**Which of the crystals of three elements meets a Drude plasma energy target**

One candidate at a time, the Drude plasma energy is calculated with r2SCAN in the unnamed plane-wave code until one of 15 crystals of three elements gives 4.8 eV within 0.1 eV. Fermi velocity of each candidate, from earlier calculations:

| candidate | mean Fermi velocity (×10⁵ m/s) |
|---|---|
| TiTaC (P3m1) | 2.9 |
| TiTaAl2 (P4/mmm) | 4.5 |
| InAuPd2 (P4/mmm) | 6.4 |
| NiIrSi2 (Pmm2) | 5.6 |
| WSiC2 (P-4m2) | 4.1 |
| Hf2CO (P-3m1) | 3.7 |
| Mo2AlC (P-6m2) | 3.7 |
| HfWSi (P3m1) | 3.4 |
| TaCo2Ru (P4/mmm) | 3.5 |
| CuAgSn2 (P-3m1) | 10.7 |
| VWN (R3m) | 3.2 |
| CuAgSb2 (P-3m1) | 7.4 |
| HfNbSi2 (R-3m) | 4.2 |
| Ta2CuRu (I4/mmm) | 4.9 |
| WMoGe (R3m) | 3.8 |

Earlier results for crystals of three elements show that a higher Fermi velocity mostly goes with a higher Drude plasma energy. This guides the choice of the next candidate.

First run on CuAgSn2: 7.6 eV. The result is too high. The next candidate is NiIrSi2, with a lower Fermi velocity of 5.6 ×10⁵ m/s. It gives 4.8 eV. This crystal meets the target within tolerance, found after two runs. End of search.